### Finding the biaxial strain in the (0001) plane that gives GaInO3 (R3c) the wanted volume per atom

I looked for the biaxial strain in the (0001) plane that brings the volume per atom of GaInO3 (R3c) to 11.04 Å³, within 0.02 Å³, using CHGNet 0.3.0+D3(BJ) in the chgnet package. Runs are limited to -1.5, 0, +1.5 and +3 %, and no other settings are available.

The first setting tried is 0 %, which gives 11.19 Å³. The value so far is too high. Since stretching a crystal usually gives it more volume, the next setting to try is −1.5 %, which gave 11.05 Å³. That's within the tolerance, so the search is done.